This search runs through 12 films with (100) faces that contain tin to find a surface energy of 0.63 J/m², allowing 0.03 J/m². Calculations with PET-OMat-S in UPET are done for one crystal at a time.

For each candidate, the mean nearest-neighbour distance is already available from previous calculations.

| candidate | crystal structure | film | mean nearest-neighbour distance (Å) |
|---|---|---|---|
| VSnO4(100) | Cmmm | 9.7 Å | 1.94 |
| Si3Sn2C(100) | Imm2 | 11.2 Å | 2.16 |
| CuAg2Sn(100) | Pmmn | 9.4 Å | 2.82 |
| PdPtSn8(100) | C222 | 12.9 Å | 2.75 |
| NiAg2Sn(100) | Pmn2_1 | 6.8 Å | 2.76 |
| CrSnO4(100) | Cmmm | 13.0 Å | 1.94 |
| GaSn(100) | I-4m2 | 8.3 Å | 2.83 |
| Sc2Ni2Sn(100) | P4/mbm | 7.1 Å | 2.58 |
| GeSn(100) | C2/m | 16.1 Å | 2.75 |
| InSnBi(100) | I4mm | 9.0 Å | 3.21 |
| Sn(100) | I4_1/amd | 11.9 Å | 3.02 |
| SnSb(100) | I-4m2 | 12.1 Å | 3.05 |

Earlier results for films with (100) faces that contain tin show that those with a larger mean nearest-neighbour distance mostly have a lower surface energy. This guides the choice. InSnBi(100) is calculated first and gives a surface energy of 0.33 J/m². This is too low, so a crystal with a smaller mean nearest-neighbour distance is next: GaSn(100), with 2.83 Å. It gives 0.36 J/m². The value lies below the target. Next comes Sc2Ni2Sn(100), which has a smaller mean nearest-neighbour distance, namely 2.58 Å, and gives 1.33 J/m². A straight line through the last two results puts the target at a mean nearest-neighbour distance of about 2.76 Å. Of the remaining candidates, NiAg2Sn(100) is nearest, with 2.76 Å. It gives 0.70 J/m². This is too high, so a crystal with a larger mean nearest-neighbour distance is next: CuAg2Sn(100), with 2.82 Å. It gives 0.65 J/m². This crystal fulfils the condition. The search ends after five runs.